## Finding the pressure that gives Ru (hcp) a chosen volume per atom

The task is to find the pressure at which Ru (hcp) has a volume per atom of 13.26 Å³, to within 0.02 Å³. The calculations use vdW-DF-cx in Quantum ESPRESSO 7.5. Only the following settings are available for runs: 0, 2, 4 and 8 GPa.

A first calculation at 0 GPa yields 13.40 Å³.

The value so far is too high. Since pressure lowers the volume per atom, the next setting should be 2 GPa. The run at 2 GPa gives 13.32 Å³.

A straight line through the last two runs reaches the target at about 3.5 GPa. The nearest available setting is 4 GPa, which gives 13.25 Å³.

Since this is within the tolerance, the search is finished after three runs.